At which biaxial strain in the (010) plane does the mean nearest-neighbour distance of Ba2Ta2O7 (Imma) come to 2.0928 Å, within 0.0007 Å? We answer this with r2SCAN calculations in VASP 6.6.1. Runs are available at 0, +0.75, +1.5 and +2.25 % and at no other setting.

Our first run uses 0 % and returns 2.0840 Å. The value so far is too low. Since stretching a crystal usually moves its atoms apart, the search moves to +1.5 %, which gives 2.0928 Å. That meets the target of 2.0928 Å within the tolerance, and the search stops after two runs.